This report tracks a search among 12 crystals that contain molybdenum for a formation energy of -0.7326 eV/atom within 0.0400 eV/atom, using PET-OMAD-S in UPET 0.3.1, one candidate per run.

Earlier calculations have already provided the mean nearest-neighbour distance of every candidate:

| candidate | structure | mean nearest-neighbour distance (Å) |
|---|---|---|
| W5MoN6 | Imm2 | 2.169 |
| ReMo | Cmm2 | 2.681 |
| Ti2Mo2CN | Imm2 | 2.034 |
| Ta2WMo2C5 | P3m1 | 2.191 |
| AuIrMo6 | Pm-3 | 2.541 |
| IrMo | WC type | 2.728 |
| Hf3Ti3Mo2N4 | C2 | 2.069 |
| TiMoSeS | P3m1 | 2.451 |
| Mo2SbAs | P-6m2 | 2.578 |
| WMo | P4/nmm | 2.719 |
| WMo2N3 | Cmc2_1 | 2.155 |
| TaWMoP3 | P3m1 | 2.457 |

In earlier results for crystals that contain molybdenum, the formation energy is mostly higher where the mean nearest-neighbour distance is larger. This is used to pick candidates.

Mo2SbAs comes first and gives -0.0554 eV/atom.

Above target. The next candidate, W5MoN6, has a smaller mean nearest-neighbour distance of 2.169 Å and gives -0.3394 eV/atom.

This is too high, so next is a crystal with a smaller mean nearest-neighbour distance: Ti2Mo2CN, with 2.034 Å. It gives -0.7394 eV/atom.

At -0.7394 eV/atom, Ti2Mo2CN meets the target after three runs.